The question for this entry: which of 12 sheets that contain tantalum has a work function of 5.46 eV, within 0.05 eV? We calculate the work function with PBE+D3(BJ) in VASP, one candidate at a time. The following table collects the mean nearest-neighbour distance of the candidates from earlier calculations.

\begin{tabular}{lrr}
\hline
candidate & form & mean nearest-neighbour distance (Å) \\
\hline
Ta2WS6 & single layer & 2.43 \\
TaMoSe2S2 & single layer & 2.47 \\
HfTaTe4 & 2 layers & 2.82 \\
HfTaTe2S2 & single layer & 2.60 \\
Ta2PdSe4S2 & 2 layers & 2.47 \\
TaMoSe4 & 3 layers & 2.55 \\
TiTaSe2S2 & 2 layers & 2.48 \\
TaMoS4 & 2 layers & 2.42 \\
ZrTaSnS6 & single layer & 2.50 \\
TaSnS4 & single layer & 2.49 \\
TaNbPdSe6 & single layer & 2.53 \\
ZrTaS4 & 4 layers & 2.48 \\
\hline
\end{tabular}

To pick candidates we lean on earlier results for sheets that contain tantalum: those with a larger mean nearest-neighbour distance mostly have a smaller work function.

We start with TaMoS4, which gives 5.94 eV.

That is too high, so next we take a crystal with a larger mean nearest-neighbour distance: TaNbPdSe6, whose mean nearest-neighbour distance is 2.53 Å. It gives 5.16 eV.

A linear estimate from the last two results points to a mean nearest-neighbour distance of about 2.49 Å. The closest remaining candidate is TaSnS4, at 2.49 Å. It gives 5.50 eV.

That meets the target of 5.46 eV within the tolerance, and the search stops here.